Target: a lattice parameter c of 6.3394 Å for In2SbAs (P-4m2), within 0.0090 Å. The pressure is varied in PBE runs with VASP 6.6.1. Calculations can be done at 0, 1.5, 3 and 4.5 GPa and at no other settings.

A first run at 0 GPa yields 6.4131 Å.

The current result is too high. This points to 1.5 GPa, because pressure usually shortens the lattice parameters, and the run at 1.5 GPa gives 6.3422 Å. With this result inside the tolerance, the search is complete.